A density of 8.03 g/cm³, within 0.30 g/cm³, is sought among 11 crystals of space group P-6m2. For this purpose, the candidates are calculated individually with VASP at the optB86b-vdW level.

The table below summarizes the mean atomic mass of each candidate, which does not need to be calculated.

| candidate | mean atomic mass (u) |
|---|---|
| TaWTe2Se2 | 130 |
| ZnSnN2 | 53 |
| TiCo6Mo | 62 |
| ScBN2 | 21 |
| InSe | 97 |
| VMoN2 | 44 |
| NbFeSe2S2 | 62 |
| B2PN | 17 |
| AlBN2 | 16 |
| Ti4ZnSnN2 | 50 |
| Nb5C2N3 | 53 |

Earlier results for crystals of space group P-6m2 show that those with a higher mean atomic mass mostly have a higher density. This was used to guide the choice of candidates. The calculation for TiCo6Mo, chosen as the first candidate, gives 9.23 g/cm³. This result is too high, so a crystal with a lower mean atomic mass is taken next: VMoN2, with a mean atomic mass of 44 u. It gives 7.83 g/cm³. This crystal is thus the one sought, and no further candidates were calculated. In total, two runs were made.